For CsRbCd2F6 (Fm-3m), the aim is to find the strain along [111] under uniaxial stress at which the transverse strain becomes 0.3 %, within 0.1 %. This was done with PET-OMat-S, using UPET. I should say that runs are possible at -2, -1, +1 and +2 % and at nothing in between.

The first run was at +1 %, with a result of −0.3 %. The value so far is too low. Since a crystal that is stretched in one direction usually shrinks across it, the next setting belongs on the side that corrects this, so I tried −1 %, which gives 0.3 %. This result is close enough to 0.3 %, so no further runs are needed. The search took two runs in total.